# The biaxial strain in the (001) plane at which Ge2TeS (Pm) reaches the band gap I was after

At which biaxial strain in the (001) plane does the band gap of Ge2TeS (Pm) come to 0.298 eV, within 0.020 eV? I tried to answer this with LAK calculations in VASP. I used crystal structures that had already been relaxed with PBE. Only the following settings could be computed: -1.6, 0, +0.8 and +1.6 %.

I started at +1.6 % and got 0.328 eV. At the edge of the available range, the first setting gives a value above the target. The search is thus restricted to one side. Setting 0 % is tried next and yields 0.181 eV.

The target lies between the results at 0 % and +1.6 %, so I tried +0.8 %, which lies between them. It gives 0.253 eV. Neither +0.8 % nor +1.6 % comes close enough, even though these neighbouring settings bracket the target of 0.298 eV. Of the two, +1.6 % gets nearer, with 0.328 eV. Drawing a straight line between their results, I estimate the target would be reached at about +1.28 %.